The aim is to identify the share of Ti replaced by V for which the density of TiN (rock salt) equals 6.0 g/cm³ to within 0.1 g/cm³. This is addressed by calculations with VASP at the SCAN level. Only the settings 0, 25, 50, 75 and 100 % could be sampled in the runs.

The search is started at 25 %, which yields 5.5 g/cm³. A second run is required because the first value lies below the target and a single point does not indicate the direction. At 50 %, 5.8 g/cm³ is obtained. A straight line through the last two results reaches the target at about 67 %. The nearest available setting, 75 %, gives 6.1 g/cm³. The target value, 6.0 g/cm³, is thus reached within the tolerance, and the search was stopped.